Finding a crystal with a wanted volume per atom among crystals that contain lanthanum

I searched 11 crystals that contain lanthanum for a volume per atom of 13.43 Å³, allowing 0.30 Å³. The calculations were made with PW91 in SIESTA, one candidate after another. Below is the mean atomic mass of every candidate, which did not need to be calculated:

```
candidate,structure,mean atomic mass (u)
KLaTi2O6,Amm2,37
LaO,rock salt,77
La2Hf2O7,Fd-3m,68
LaAlBi2O6,R3,68
La2MnGa6,Fm-3m,83
LaCu5,P6/mmm,76
La2HfTiO7,Imma,56
La4Se3S2O2,Amm2,81
LaScO3,Pnma,46
La2GaAgAu4,R-3m,155
LaHfCoAu,Amm2,143
```

Earlier results for crystals that contain lanthanum show that those with a higher mean atomic mass mostly have a larger volume per atom. I used this to guide the choice of candidates.

The first calculation, for LaHfCoAu, gave 21.23 Å³. Since this exceeds the target, I turned to a crystal with a lower mean atomic mass, namely LaO (77 u), and obtained 17.32 Å³. To bring the value down, the next crystal needed a lower mean atomic mass. I took KLaTi2O6, with 37 u, and the result was 12.25 Å³. On a straight line through the two latest results, the target corresponds to a mean atomic mass of about 46 u. Among the remaining crystals, LaScO3 is closest at 46 u. It gave 13.52 Å³. This crystal is therefore the one sought, found after four runs.